This search looks for the strain along [0001] under uniaxial stress that brings the density of Mn6PdIr (P-6m2) to 11.01 g/cm³, within 0.01 g/cm³, using PBE in Quantum ESPRESSO 7.5. Calculations are available at -1.6, -0.8, 0, +0.8 and +1.6 % and at no other settings.

Starting at +1.6 %: 10.97 g/cm³.

Next run: +0.8 %, chosen because the value is too low and stretching a crystal usually lowers its density. It gives 11.01 g/cm³.

Target reached within the tolerance after two runs, so no further runs are needed.